Using tblite 0.8.0 with GFN1-xTB, we vary the strain along [010] under uniaxial stress for WMo2Se2S4 (Cm) until its effective hole mass comes to 1.257 mₑ, within 0.006 mₑ. Structures used here come from earlier relaxations with PBE+D3(BJ). Runs are possible only at -1.5, -0.75, 0, +0.75 and +1.5 %, so the answer is limited to these settings.

At −1.5 %, the first result is 1.326 mₑ.

Run one was made at the edge of the available settings. Its value was too high, which leaves settings on one side only. Setting 0 % comes next and gives 1.256 mₑ.

This is within the tolerance, so the search stops here.